**A search for a given work function among films with (101) faces that contain sulfur**

Using VASP 6.6.1 with PBEsol, candidates from 9 films with (101) faces that contain sulfur are calculated one by one until the work function matches 4.877 eV within 0.030 eV. Known from earlier calculations, the mean nearest-neighbour distance of each candidate is given in the following table.

```
candidate      crystal structure                    film  mean nearest-neighbour distance (Å)
TlNi2S2(101)              I4/mmm                  10.7 Å                               2.3218
PtS(101)                P4_2/mmc                   6.0 Å                               2.2542
TlNi2SeS(101)                  –  7 Å, Se at the surface                               2.3415
Cu3SO2(101)                    –   8 Å, S at the surface                               1.9421
TlCu2S2(101)              I4/mmm                   7.1 Å                               2.4057
NiS(101)                P4_2/mmc                  14.2 Å                               2.1204
YTi2S4I(101)              P4/mmm                   4.1 Å                               2.3928
Pt3TeS2(101)                   –  9 Å, Te at the surface                               2.3216
TlNi2SO(101)                   –   7 Å, O at the surface                               2.1248
```

To pick the next candidate, we use a trend seen in earlier results for films with (101) faces that contain sulfur: a larger mean nearest-neighbour distance mostly comes with a smaller work function.

1. As a first candidate, NiS(101) gives 5.463 eV.
2. Since the result is too high, we pick a crystal with a larger mean nearest-neighbour distance, namely TlNi2S2(101) (2.3218 Å), and get 4.879 eV.

This crystal matches the target of 4.877 eV within the tolerance, so it is the one we were looking for.